Finding a crystal with a chosen effective hole mass among crystals of space group Cm

We have 10 crystals of space group Cm, and we want to find one with an effective hole mass of 0.7 mₑ, within 0.1 mₑ. The effective hole mass is calculated with PBEsol in GPAW, one candidate at a time.

Earlier calculations give us the band gap of every candidate. These values are collected in the following table.

| candidate | band gap (eV) |
|---|---|
| Sc2GaInS6 | 1.405 |
| Ge5Te3S2 | 0.413 |
| Zn3Cd3TeSe3S2 | 0.778 |
| Nb2B2SO7 | 1.072 |
| CdZnS2 | 1.378 |
| BeCd4Te3Se2 | 0.636 |
| Al2InSb3 | 0.647 |
| Rb2Ge2I3Br3 | 0.437 |
| Pb4IBr7 | 2.292 |
| Al2GaIn2As5 | 0.564 |

When we choose among the candidates, a pattern from earlier results helps. In crystals of space group Cm, those with a larger band gap mostly also have a larger effective hole mass. The first candidate is Zn3Cd3TeSe3S2. Its effective hole mass comes out as 0.2 mₑ. Too low. So the next pick has a larger band gap. Sc2GaInS6, with 1.405 eV, gives 0.7 mₑ. Because this result is within the tolerance, this crystal is the one we were looking for.